Finding the share of Ge replaced by Si that gives Pt3Ge2 (Cmcm) a chosen volume per atom

Which share of Ge replaced by Si gives Pt3Ge2 (Cmcm) a volume per atom of 15.95 Å³, within 0.05 Å³? To find out, we calculate the volume per atom with PBEsol in GPAW 26.7.0 at several settings. We can carry out runs at 0, 25, 50, 75 and 100 % and at no other settings.

The first run, at 100 %, gives 14.88 Å³. An extreme setting was used first, and it produced a value below what we want. The search can only go one way from there. The next run, with 50 %, gives 15.49 Å³.

We moved in the right direction, but too little. The next run, further on at 0 %, gives 15.98 Å³. This is within the tolerance, and the search ends here after three runs. An exact value of 15.95 Å³ would lie, by interpolation, at about 3.1 %.